For WMoSe2S2 (Pm), we ask which strain along [100] under uniaxial stress gives a volume per atom of 18.410 Å³, with a tolerance of 0.030 Å³, and answer it with GFN1-xTB runs in tblite 0.8.0. Runs can be performed at 0, +1.5, +3 and +4.5 %, but not at any intermediate setting.

The first calculation, at 0 %, yields 18.024 Å³. Because stretching a crystal usually gives it more volume, a value that is too low points toward +3 %. That run gives 18.392 Å³. This lies within the tolerance, which completes the search.